This search looks for the share of Al replaced by In at which the volume per atom of Al3GaO6 (Cm) comes to 13.93 Å³, within 0.20 Å³. Each run uses PBE in SIESTA. Only the values 0, 33.3, 66.7 and 100 % can be sampled in the calculations.

The starting point is 0 %. It gives 9.97 Å³.

Run one used the outermost setting, and the value came out too low. The remaining settings are all on one side. The search moved to 33.3 %. This run gave 10.94 Å³.

The last step went the right way but not far enough. The next run is at 66.7 %, further on, and gives 12.19 Å³.

Not far enough yet. Continuing in the same direction, the run at 100 % gives 13.88 Å³.

This value is close enough to the target. The search is complete after four runs.